Here we search 16 crystals of three elements for a band gap of 3.190 eV, allowing 0.200 eV either way. Every calculation is an r2SCAN0 run in VASP 6.6.1, made for one candidate before moving on. Before these calculations were made, each structure was relaxed using PBEsol.

The mean atomic mass of each candidate is already known and is given in the table below.

| candidate | structure | mean atomic mass (u) |
|---|---|---|
| Cr2CdSe4 | spinel | 76.04 |
| MgCoO2 | Pmc2_1 | 28.81 |
| ScPtSb | half-Heusler | 120.60 |
| NaNbO3 | P4/mbm | 32.78 |
| InAlSb2 | Pmc2_1 | 96.33 |
| AlPO4 | I-4 | 20.33 |
| Al3InP4 | Amm2 | 39.96 |
| MnCdS2 | Cm | 57.87 |
| CsPbCl3 | Pnma | 89.29 |
| SnSiO4 | F-43m | 35.13 |
| MnCdTe2 | Cm | 105.64 |
| Mg2AsI | P3m1 | 62.61 |
| SnPbO3 | cubic perovskite | 74.78 |
| CaMg3H8 | Immm | 10.09 |
| SiGeO4 | I4_1md | 27.45 |
| BaSrTe2 | P4/mmm | 120.04 |

Previous results for crystals of three elements suggest that a higher mean atomic mass generally accompanies a smaller band gap. The choice of candidate is guided by this.

1. For the first candidate, SiGeO4, we obtain a band gap of 6.377 eV.
2. Too high, so a higher mean atomic mass is wanted. We take CsPbCl3 (89.29 u), which yields 5.197 eV.
3. The result is above the target. The next candidate should have a higher mean atomic mass, and ScPtSb, at 120.60 u, gives 1.697 eV.
4. A straight line through the last two results puts the target at a mean atomic mass of about 107.24 u. Of the candidates left, MnCdTe2 (105.64 u) comes nearest, and it gives 3.237 eV.

With this result we have found the crystal sought, and the search ends.